We search for the isotropic strain that brings the band gap of ZnSiP2 (chalcopyrite) to 1.18 eV ± 0.01 eV. All runs use LDA in the unnamed code. Runs are possible only at 0, +0.75, +1.5, +2.25 and +3 %.

We start at 0 %. The result is 1.11 eV. The first run used a setting at one end of the range. Its result was too low. Only settings on one side remain, so the next run uses +1.5 %. It gives 1.22 eV.

A linear estimate from the last two runs puts the target near +0.95 %. We run at +0.75 %, the closest setting, and get 1.17 eV. That is close enough to 1.18 eV. No further runs are needed.